**Which strain along [001] under uniaxial stress brings Al3GaAs2P2 (Pm) to the target band gap?**

Using HSE06@PBE in GPAW 26.7.0, we look for the strain along [001] under uniaxial stress at which Al3GaAs2P2 (Pm) has a band gap of 1.85 eV, give or take 0.01 eV. All calculations start from structures relaxed with PBEsol. The settings we can compute are limited to 0, +0.8, +1.6 and +2.4 %.

To begin with, we calculate at 0 % and get 2.05 eV. A first run at the outermost setting gave a value that was too high. The only way to go from there is toward the other end, so we tried +0.8 % next and got 2.01 eV. That moved in the right direction, though not far enough. The next run is at +1.6 %, further on, and gives 1.93 eV. From a straight line through the two latest points, the target should lie near +2.40 %. At +2.4 %, the nearest available setting, we get 1.85 eV. With that, the result is within the tolerance and the search is done.